Selection among crystals of space group P-3m1 by mean nearest-neighbour distance

This section searches 8 crystals of space group P-3m1 for a mean nearest-neighbour distance of 2.273 Å within 0.020 Å, calculating one candidate after another with PBE+D3(BJ)-ATM in the unnamed code.

Values of mean atomic mass, already known for all candidates, are as follows.

```
candidate  mean atomic mass (u)
La2O3                        65
Y2O3                         45
P2O3                         22
Y2InN3                       56
As2O3                        40
In2SeS                       85
Pt2SnTe6                    142
Sb2O3                        58
```

In earlier results for crystals of space group P-3m1, the mean nearest-neighbour distance mostly rises with the mean atomic mass: a higher mean atomic mass goes with a larger mean nearest-neighbour distance. The candidates are chosen accordingly.

Starting with La2O3, the calculated mean nearest-neighbour distance is 2.432 Å. The value is above the target, which calls for a lower mean atomic mass. Y2O3, at 45 u, gives 2.269 Å. This crystal is the one sought, and the search ends after two runs.